## Tuning the maximum zone-centre phonon frequency without LO shift of BaSnO3 (cubic perovskite) by biaxial strain in the (001) plane

The biaxial strain in the (001) plane is sought at which the maximum zone-centre phonon frequency without LO shift of BaSnO3 (cubic perovskite) comes to 700 cm⁻¹, to within 6 cm⁻¹. Runs use PBEsol with VASP 6.6.1. The answer is limited to the computed settings, which are -3, -2, -1 and 0 %.

The search begins at 0 % with a result of 617 cm⁻¹. A value below the target at the end of the range leaves only one direction open. The run with -1 % comes next and gives 657 cm⁻¹. By linear estimate from the last two runs, the target lies near -2.1 %. The run at -2 %, the closest setting available, gives 698 cm⁻¹. The result lies within the tolerance, and the search stops here.